Which of 8 crystals of space group P4mm has a Young's modulus of 134.40 GPa, within 1.00 GPa? We calculate the Young's modulus with EAM in LAMMPS, one candidate at a time. From earlier calculations, we already know the mean nearest-neighbour distance of each candidate. They are listed here.

```json
[
  {"candidate": "CoNiPd2Pt2", "mean nearest-neighbour distance (Å)": 2.607},
  {"candidate": "Fe2Co3Pd3", "mean nearest-neighbour distance (Å)": 2.526},
  {"candidate": "FeNi4Pd2Pt", "mean nearest-neighbour distance (Å)": 2.509},
  {"candidate": "Fe2Co3Pt3", "mean nearest-neighbour distance (Å)": 2.500},
  {"candidate": "Fe2Co3Ni3", "mean nearest-neighbour distance (Å)": 2.507},
  {"candidate": "Fe3Ni3Pt2", "mean nearest-neighbour distance (Å)": 2.527},
  {"candidate": "Co2Ni3Cu3", "mean nearest-neighbour distance (Å)": 2.498},
  {"candidate": "FeCo2Ni3", "mean nearest-neighbour distance (Å)": 2.499}
]
```

A useful pattern from earlier results: among crystals of space group P4mm, a larger mean nearest-neighbour distance mostly comes with a lower Young's modulus. We will use this as a guide. Starting with Fe2Co3Pd3, we get a Young's modulus of 146.09 GPa. To bring the value down toward the target, we try Fe3Ni3Pt2, with a larger mean nearest-neighbour distance of 2.527 Å. The result is 134.63 GPa. We are now close enough to the target of 134.40 GPa, and this crystal is the one we wanted.